Which biaxial strain in the (001) plane gives Ti4Si3Ge (P2/m) a volume per atom of 15.03 Å³? A deviation of up to 0.02 Å³ is accepted. The volume per atom is calculated with PET-OMat-S in UPET. Calculations can be done for -1, -0.5, 0, +0.5 and +1 % and for no other setting.

The first run, at -1 %, gives 14.94 Å³. The result is too low, and stretching a crystal usually gives it more volume. So -0.5 % is the next setting. It yields 15.03 Å³. Close enough to the target of 15.03 Å³. The search ends after two runs.